We want the lattice parameter c of In2SbP (R3m) to equal 21.776 Å, within 0.030 Å. The setting we vary is the share of In replaced by Cd. Each run is a PET-OMAD-S calculation in UPET. Only the following settings can be chosen for a run: 0, 7.14, 12.5 and 25 %.

We begin at 25 %. The first run gives 22.240 Å. The first run sat at one end of the range of settings, and its result came out too high. That leaves settings on one side only. The next run, at 12.5 %, gives 21.918 Å. Let us use a straight line through the last two results. It suggests about 7.0 %. The closest setting we can run is 7.14 %. The result there is 21.782 Å. We have hit the target within the tolerance. The search is over.